Finding the pressure at which Na4IrRuO6 (C2) reaches a target mean nearest-neighbour distance

This section seeks the pressure that brings the mean nearest-neighbour distance of Na4IrRuO6 (C2) to 2.1271 Å, within 0.0010 Å. The calculations are done with MACE-MPA-0 in MACE. Only the settings 0, 2, 4 and 6 GPa were available for the runs.

With 0 GPa as the first setting, the result is 2.1373 Å. It is known that pressure usually brings the atoms closer together. With the present value too high, the next run therefore uses 2 GPa, which yields 2.1276 Å. With this value inside the tolerance, the search is complete after two runs.